### Biaxial strain in the (001) plane and the density of AlGa2As2P (I-4m2)

This section asks one question. What biaxial strain in the (001) plane gives AlGa2As2P (I-4m2) a density of 4.24 g/cm³, within 0.01 g/cm³? Runs with PET-MAD-S 1.6 in UPET settle it. Only the settings 0, +1, +2 and +3 % are available for runs.

First, a run at 0 %. It gives 4.37 g/cm³. The value so far is too high. It is known that stretching a crystal usually lowers its density. The next run therefore used +1 % and gave 4.33 g/cm³. A linear estimate from the last two runs points to about +3.2 %. We run the closest setting, +3 %, and get 4.24 g/cm³. The value falls within the tolerance. The search took three runs in all.

The following table gives every run, in the order of calculation.

| strain (%) | density (g/cm³) |
|---|---|
| 0 | 4.37 |
| 1 | 4.33 |
| 3 | 4.24 |